Which of 10 crystals of space group Cmmm that contain palladium has a formation energy of -0.35 eV/atom, within 0.03 eV/atom? We answer this by calculating the formation energy of one candidate after another with PBE+U in VASP. Earlier calculations give the volume per atom for every candidate, as listed in the following table.

| candidate | volume per atom (Å³) |
|---|---|
| Li9Nd7Gd4Pd4 | 25.92 |
| GdAl3Pd | 20.37 |
| Gd2In16Pd4Pt3 | 22.58 |
| Gd3Ni11Pd2B2 | 13.58 |
| NiPdPt2O6 | 11.41 |
| GdTbCd8Pd2 | 22.56 |
| EuPdSi3 | 19.40 |
| Gd11Zn9Pd4 | 23.02 |
| MnPdPt2O6 | 11.73 |
| Rb4MnPd3F12 | 16.29 |

Earlier results for crystals of space group Cmmm that contain palladium show that those with a larger volume per atom mostly have a higher formation energy. This guides the choice of candidates.

1. For GdAl3Pd, the first candidate, the formation energy comes out as -0.51 eV/atom.
2. This is below the target, so a crystal with a larger volume per atom is next: GdTbCd8Pd2, with 22.56 Å³. It gives -0.36 eV/atom.

This crystal meets the target, and no further candidates are examined.